## Finding a target transverse speed of sound among crystals of space group P-4m2

Calculations with SevenNet-0 in SevenNet are used to identify which of 12 crystals of space group P-4m2 has a transverse speed of sound of 2.241 km/s, to within 0.070 km/s. They are done one candidate at a time. The table below lists the mean nearest-neighbour distance of every candidate, taken from earlier calculations.

```json
[
  {"candidate": "HfTaO4", "mean nearest-neighbour distance (Å)": 2.045},
  {"candidate": "B2AsP", "mean nearest-neighbour distance (Å)": 2.009},
  {"candidate": "MgCdO2", "mean nearest-neighbour distance (Å)": 2.067},
  {"candidate": "In2SbAs", "mean nearest-neighbour distance (Å)": 2.748},
  {"candidate": "MgZnO2", "mean nearest-neighbour distance (Å)": 1.997},
  {"candidate": "NbCo3Rh3W", "mean nearest-neighbour distance (Å)": 2.627},
  {"candidate": "NbSiC2", "mean nearest-neighbour distance (Å)": 1.960},
  {"candidate": "Re2WMo5", "mean nearest-neighbour distance (Å)": 2.584},
  {"candidate": "Ca2FeMoSi2", "mean nearest-neighbour distance (Å)": 2.621},
  {"candidate": "LaCeCd3Pb3", "mean nearest-neighbour distance (Å)": 3.398},
  {"candidate": "SiGe3", "mean nearest-neighbour distance (Å)": 2.446},
  {"candidate": "La2FeMoSi2", "mean nearest-neighbour distance (Å)": 2.656}
]
```

Since earlier results for crystals of space group P-4m2 show that a larger mean nearest-neighbour distance mostly comes with a lower transverse speed of sound, the candidates are chosen with this in mind. The calculation for La2FeMoSi2, the first candidate, yields 1.978 km/s. Too low. We move to a smaller mean nearest-neighbour distance and take SiGe3, whose mean nearest-neighbour distance is 2.446 Å. The result is 2.294 km/s. With this value the target of 2.241 km/s is met within the tolerance, and this crystal is taken as the one sought.